Among 12 crystals that contain germanium, one with a shear modulus of 13 GPa, within 3 GPa, is wanted. Calculations with PET-MAD-S 1.6+D3(BJ) in UPET treat one candidate at a time. The table below lists the volume per atom of each candidate, as known from earlier calculations.

```
candidate            volume per atom (Å³)
BaScGeH (P-6m2)                      22.5
ZnGeN2 (R3m)                         11.4
Mg2Ag4Ge2Te5S3 (P1)                  27.2
GeSn2Se4S2 (Cm)                      23.9
SiGe5N8 (F-43m)                       9.5
GeSeS (C2/m)                         21.2
Cd2SiGeAs4 (I-4)                     24.2
InGeTe3 (R-3)                        31.0
Mg2GeSnN4 (Pc)                       12.7
GeSnBi4Se8 (Cm)                      27.8
CdGeAs2 (I-42d)                      24.9
Ru2SiGe (P2_1)                       13.5
```

Among crystals that contain germanium, a larger volume per atom has in earlier results mostly gone together with a lower shear modulus. The search draws on this tendency.

The first candidate is GeSeS. Its shear modulus comes out as 20 GPa.

The value lies above the target. A larger volume per atom is called for, and BaScGeH, at 22.5 Å³, gives 32 GPa.

For BaScGeH, the value moved the wrong way. So the volume per atom does not decide the matter alone. The search proceeds. The next candidate, CdGeAs2, has a larger volume per atom of 24.9 Å³, since the last result was too high. It gives 30 GPa.

Since the value is too high, the next candidate should have a larger volume per atom. For Mg2Ag4Ge2Te5S3 (27.2 Å³), the result is 12 GPa.

Mg2Ag4Ge2Te5S3 meets the target of 13 GPa with 12 GPa, after four runs.